BiSb3Te6 (R3m): setting strain normal to the plane by biaxial strain in the (0001) plane

Target for BiSb3Te6 (R3m): strain normal to the plane of −0.7 %, tolerance 0.1 %. The setting varied is biaxial strain in the (0001) plane. Calculations use SevenNet-0+D3(BJ) in SevenNet. We can compute at -1, -0.5, +0.5 and +1 %, and at no setting in between.

The starting run, at −0.5 %, yields 0.6 %. As a crystal that is stretched in a plane usually gets thinner across it, a value that is too high calls for a step toward +1 %. That run gives −1.4 %. Drawing a line through the last two results gives about +0.48 %. At +0.5 % the result is −0.7 %. Close enough to the target of −0.7 %. Search finished.